Minimum direct gap of In3As2P (Imm2) as a function of biaxial strain in the (001) plane

Target: a minimum direct gap of 0.379 eV for In3As2P (Imm2), within 0.004 eV. Setting: biaxial strain in the (001) plane. Method: r2SCAN in VASP 6.6.1. Runs can be done only at -1.6, -0.8, 0, +0.8 and +1.6 %, and at no other settings.

The first run, at +0.8 %, gives 0.303 eV. This is too low, and the right direction is not yet known. At +1.6 %, the second run gives 0.211 eV. Drawing a straight line through the last two results puts the target near +0.14 %. We run the nearest available setting, 0 %, and get 0.370 eV. The last step went the right way but not far enough, so the next run goes further, to −1.6 %. It gives 0.390 eV. Using a straight line through the two latest runs, the estimate is about −0.72 %. The nearest setting available is −0.8 %. Result: 0.381 eV. With 0.381 eV at −0.8 %, the target of 0.379 eV is met, after five runs.

All of the runs above appear in the following table, in order of execution.

| strain (%) | minimum direct gap (eV) |
|---|---|
| 0.8 | 0.303 |
| 1.6 | 0.211 |
| 0 | 0.370 |
| −1.6 | 0.390 |
| −0.8 | 0.381 |